The task was to identify which of 12 crystals that contain magnesium has a volume per atom of 24.725 Å³ within 0.600 Å³. The volume per atom was computed successively for individual candidates with r2SCAN in VASP. The known values of the mean atomic mass for the candidates are given in the following table.

| candidate | structure | mean atomic mass (u) |
|---|---|---|
| CaMg2CdS4 | Cm | 41.17 |
| Mg2HgPbSe4 | P3m1 | 96.54 |
| Mg2In2O5 | P6_3/mmc | 39.80 |
| MgGeCS | Pmm2 | 35.25 |
| Sr2MgGe2O7 | P-42_1m | 38.07 |
| MgCdHg2S4 | Pmm2 | 83.27 |
| MgCu2SnS4 | I-4 | 49.79 |
| MgBe2As2 | P-3m1 | 38.43 |
| Mg2AgSb | Heusler | 69.56 |
| Mg2Cd3Hg3Se8 | P222 | 101.21 |
| Mg2ZnCd3Te2Se4 | Cm | 85.19 |
| MgGaP2C2 | Pmm2 | 30.00 |

The choice of candidates was guided by earlier results for crystals that contain magnesium, in which a higher mean atomic mass mostly goes with a larger volume per atom.

For MgGeCS, the first candidate, the calculation yields 16.703 Å³. The value lies below the target. The next candidate, Mg2AgSb, has a higher mean atomic mass of 69.56 u and gives 21.243 Å³. Linear estimation from the two most recent results points to a mean atomic mass of about 95.87 u. Among the remaining crystals, Mg2HgPbSe4, with 96.54 u, is closest and gave 29.984 Å³. Fitting a straight line to the last two points, the target corresponds to a mean atomic mass near 80.31 u. MgCdHg2S4, at 83.27 u, is the nearest candidate left and yields 25.010 Å³. The result lies within the tolerance, and this crystal is therefore the one sought.